Which of the crystals of space group I4/mmm meets a target maximum zone-centre phonon frequency without LO shift

This search uses SevenNet-l3i5 in SevenNet to calculate the maximum zone-centre phonon frequency without LO shift of 9 crystals of space group I4/mmm, one at a time, until one comes to 717 cm⁻¹ within 20 cm⁻¹. Here is the volume per atom for each candidate, taken from earlier calculations.

| candidate | volume per atom (Å³) |
|---|---|
| MgSc2O4 | 11.3 |
| Ca2In2O5 | 15.7 |
| BaAl4 | 23.8 |
| ZrHfTi2N4 | 10.9 |
| TiTa2Mo2C5 | 10.7 |
| Y2ScBN4 | 12.5 |
| ThPd2Si2 | 18.1 |
| Hf2Cu | 18.7 |
| K2MgF4 | 15.5 |

Previous results for crystals of space group I4/mmm point to a simple pattern. Where the volume per atom is larger, the maximum zone-centre phonon frequency without LO shift is mostly lower, and the search follows that.

For the first candidate, Hf2Cu, the calculated maximum zone-centre phonon frequency without LO shift is 154 cm⁻¹. Below target. Next is TiTa2Mo2C5, chosen for its smaller volume per atom (10.7 Å³), and it gives 714 cm⁻¹. So TiTa2Mo2C5 is the match, at 714 cm⁻¹, found after two runs.